## Identifying a crystal with a given effective hole mass among crystals that contain tin

The target is an effective hole mass of 1.360 mₑ ± 0.060 mₑ. Among 11 crystals that contain tin, candidates are calculated one by one using r2SCAN (VASP 6.6.1). The band gap of the candidates, known from previous calculations, is listed below.

```
candidate     structure  band gap (eV)
SnPb3F12         P4/mmm          2.263
TiSnPb2O6           R3m          2.979
CsSnIBr2         P4/mmm          0.471
HfPt2SnS8          C2/c          1.090
Be2SiSnSb3As         P1          0.309
CdGe2SnO7            C2          2.564
HfSn3Se4S4          R3m          0.543
SrAl2SnO6         I-42m          1.438
ZrHfSn2O8          P2_1          3.321
MgSnO2           P2_1/m          2.141
Sr3Sn2O7         I4/mmm          2.975
```

Among crystals that contain tin, previous calculations indicate that those with a larger band gap mostly have a larger effective hole mass, which is used to select the next candidate.

The search starts with CsSnIBr2: 0.056 mₑ. The value falls short of the target. CdGe2SnO7, whose band gap is larger at 2.564 eV, is calculated next. It gives 2.331 mₑ. Linear estimate: band gap of about 1.671 eV. Among the remaining candidates, SrAl2SnO6 (1.438 eV) is nearest and yields 1.266 mₑ. The last value lies below the target. Moving to a larger band gap, MgSnO2 (2.141 eV) is calculated, and 1.310 mₑ is obtained. As this result lies within tolerance of the target value, this crystal is the one sought.